# Screening crystals with the wurtzite structure by band gap

Using PBEsol in GPAW, we calculate the band gap of 12 crystals with the wurtzite structure one at a time until one lies within 0.1 eV of 1.0 eV. Structure relaxation was done separately, with PBE, before these runs.

Below, the candidates are listed with their known mean atomic mass.

```
candidate  mean atomic mass (u)
WN                         98.9
AlN                        20.5
PtSi                      111.6
CdS                        72.2
ZnTe                       96.5
InP                        72.9
ZnS                        48.7
GaAs                       72.3
GeSn                       95.7
SiPb                      117.6
ZnO                        40.7
BeTe                       68.3
```

Among crystals with the wurtzite structure, a higher mean atomic mass has mostly gone with a smaller band gap in earlier results. The search uses this to choose candidates. The search begins with BeTe, which gives 2.2 eV. Since the value is above the target, the next choice is ZnTe, whose mean atomic mass is higher at 96.5 u. The result is 1.0 eV. ZnTe meets the target with 1.0 eV. The search took two runs.